**Finding the biaxial strain in the (001) plane that gives La2Ti2O7 (Fd-3m) a chosen mean nearest-neighbour distance**

The question is which biaxial strain in the (001) plane brings the mean nearest-neighbour distance of La2Ti2O7 (Fd-3m) to 2.090 Å, within 0.001 Å. Calculations with PBE in VASP answer it. The available settings are 0, +1, +2 and +3 %. No others can be run.

Starting at 0 % yields 2.076 Å.

So far the result is too low. Since stretching a crystal usually moves its atoms apart, the next setting is +2 %. It gave 2.090 Å. The result lies within the tolerance. No further runs are needed.